The question is which of 10 films that contain silicon has a work function of 5.1 eV, within 0.1 eV. Candidates were calculated one after another with LDA using CP2K. Earlier calculations have provided the mean nearest-neighbour distance for each candidate. These values are given below.

```
candidate        crystal structure                    film  mean nearest-neighbour distance (Å)
MoSi2(001)                       –  8 Å, Si at the surface                               2.4951
ZrTiSi2(010)                P2_1/m                   5.6 Å                               2.4665
ZrTiSi3Ge(100)                  C2                   6.5 Å                               2.5212
CoNi2Si6(100)                 Immm                   7.6 Å                               2.2828
Zr3Si2(100)                 P4/mbm                  10.7 Å                               2.5934
Co3Ni2Si10(100)               C2/m                  10.8 Å                               2.2528
NaAlSi(100)                 P4/nmm                  10.3 Å                               2.6695
ZrTiSi2Ge2(110)               F222                   6.5 Å                               2.4972
CoSi(001)                    P2_13                   8.8 Å                               2.2652
LaNi2Si(11-20)                R-3m                   6.0 Å                               2.4023
```

Among films that contain silicon, a larger mean nearest-neighbour distance has been found in earlier results to go mostly with a smaller work function, and the choice of candidates was guided accordingly.

The first candidate is LaNi2Si(11-20), whose work function was calculated as 3.8 eV. Too low a result led to the choice of a crystal with a smaller mean nearest-neighbour distance, namely CoSi(001) (2.2652 Å), which yielded 4.8 eV. This result is too low, so a candidate with a smaller mean nearest-neighbour distance was taken next: Co3Ni2Si10(100), with a mean nearest-neighbour distance of 2.2528 Å. It gave 5.1 eV. Since the result corresponds to the target of 5.1 eV, this crystal was taken as the one sought.